### Finding the shear strain between [001] and [110] that gives CdS (zinc blende) the wanted mean nearest-neighbour distance

Our question is this: which shear strain between [001] and [110] brings the mean nearest-neighbour distance of CdS (zinc blende) to 2.501 Å, to within 0.002 Å? To find out, we run calculations with Stillinger-Weber in LAMMPS. Only the settings 0, +2.25, +4.5 and +6.75 % can be used for the runs, so we have to pick from this list.

We start at 0 % and get 2.527 Å. Here is what we know so far: the first run used the end of the range, and its value is too high. The remaining settings all lie on one side of it. Trying +4.5 % next, we get 2.500 Å. This falls within the tolerance, so the search is finished.